Among 15 crystals that contain indium, a crystal with a minimum direct gap of 0.910 eV is sought, within a tolerance of 0.070 eV. Each candidate is calculated in turn, with rev-vdW-DF2 in CP2K 2026.2. Prior to these calculations, all structures had been relaxed using PBE.

The mean atomic mass is already known for every candidate and is listed below.

```json
[
  {"candidate": "AlIn2AsP2", "structure": "Imm2", "mean atomic mass (u)": 65.6},
  {"candidate": "Al2InP3", "structure": "Cmc2_1", "mean atomic mass (u)": 43.6},
  {"candidate": "ScAlInN3", "structure": "P-3m1", "mean atomic mass (u)": 38.1},
  {"candidate": "Ga2InN3", "structure": "Imm2", "mean atomic mass (u)": 49.4},
  {"candidate": "Sc4InN5", "structure": "Immm", "mean atomic mass (u)": 36.5},
  {"candidate": "Sc3InN4", "structure": "P-43m", "mean atomic mass (u)": 38.2},
  {"candidate": "AlIn2BN4", "structure": "Cm", "mean atomic mass (u)": 40.4},
  {"candidate": "ScGaInN3", "structure": "P-3m1", "mean atomic mass (u)": 45.3},
  {"candidate": "YScInN3", "structure": "P-3m1", "mean atomic mass (u)": 48.5},
  {"candidate": "Y2Sc2InN5", "structure": "I4/mmm", "mean atomic mass (u)": 45.3},
  {"candidate": "ScInS3", "structure": "P6_3/mmc", "mean atomic mass (u)": 51.2},
  {"candidate": "AlInAsP", "structure": "P3m1", "mean atomic mass (u)": 61.9},
  {"candidate": "ScAl2InN4", "structure": "R-3m", "mean atomic mass (u)": 33.7},
  {"candidate": "Sc3Al4InN8", "structure": "R-3m", "mean atomic mass (u)": 29.4},
  {"candidate": "InPS3", "structure": "Immm", "mean atomic mass (u)": 48.4}
]
```

For crystals that contain indium, previous results indicate that the minimum direct gap is mostly smaller when the mean atomic mass is higher. This is used to order the candidates.

The first calculation, for AlIn2AsP2, yielded 0.774 eV. The result falls short of the target. The next candidate is therefore ScInS3, whose mean atomic mass is lower at 51.2 u. Its result was 0.868 eV. This identifies the crystal in question, and no further candidates were examined.